At what isotropic strain does the pressure of GaN (wurtzite) reach -10.4 GPa, to within 2.0 GPa? We answer this with calculations using r2SCAN in the unnamed plane-wave code. The choice is restricted to -0.87, -0.69, +0.86, +3.74 and +4.11 %, since these are the only settings at which a run can be made.

The search opens with a run at +3.74 %, which gives -17.0 GPa.
So far the value is too low. Physics gives a clear hint here: compressing the lattice raises the pressure. Following that hint, we move to -0.69 % and obtain 4.3 GPa.
With the target between the values at -0.69 % and +3.74 %, the next setting is +0.86 %. There we find -4.8 GPa.
Here the search cannot succeed. The target of -10.4 GPa falls between the results for the adjacent settings +0.86 % and +3.74 %, and neither is within the tolerance. The nearer result belongs to +0.86 % and is -4.8 GPa. A straight-line estimate puts the target at about +2.18 %.